## Dependence of the maximum zone-centre phonon frequency without LO shift of Ga2AsP (R3m) on pressure

Question: at which pressure does the maximum zone-centre phonon frequency without LO shift of Ga2AsP (R3m) reach 363.8 cm⁻¹, within 0.5 cm⁻¹? The answer is obtained from LDA calculations in CP2K. Calculations are available only at 0, 0.5, 1, 1.5 and 2 GPa.

Run 1: 0 GPa, result 361.4 cm⁻¹.

The value from the first run, taken at the outermost setting, was too low. This left one side of the range open, and 1 GPa was tried next, with the result 366.8 cm⁻¹.

By a linear estimate from the two latest runs, the target lies at about 0.44 GPa. The run is made at 0.5 GPa, the nearest possible setting, and gives 364.1 cm⁻¹.

The deviation from the target 363.8 cm⁻¹ is within the tolerance, so the search stops here.